## The strain along [100] under uniaxial stress at which ZrTiSi2 (Pmc2_1) reaches a given transverse strain

This part of the data set asks at which strain along [100] under uniaxial stress the transverse strain of ZrTiSi2 (Pmc2_1) reaches −0.473 %, within 0.080 %. The answer comes from calculations with CHGNet 0.3.0 in the chgnet package. The data set contains runs for -2, -1, +1 and +2 %, and for no other settings.

Starting at +2 %, the calculation gives −0.819 %.

At this point the value is too low. The search continues on the side given by the fact that a crystal that is stretched in one direction usually shrinks across it, which leads to +1 % and a result of −0.430 %.

This is within the tolerance, and the search ends after two runs.

By interpolation between the runs, the setting that gives exactly −0.473 % is about +1.11 %.